Here the task is to find which strain along [0001] under uniaxial stress gives Hf2NbN3 (P-3m1) a density of 12.153 g/cm³, within 0.007 g/cm³, and PET-OMAD-S calculations in UPET do the work. We're limited here, because the only settings available for a run are 0, +1.5, +3 and +4.5 %.

Our opening run at 0 % yields 12.270 g/cm³. The value so far is too high, and since stretching a crystal usually lowers its density, the next setting to try is +3 %, which gives 12.158 g/cm³. That is within the tolerance of the target, so the search stops here.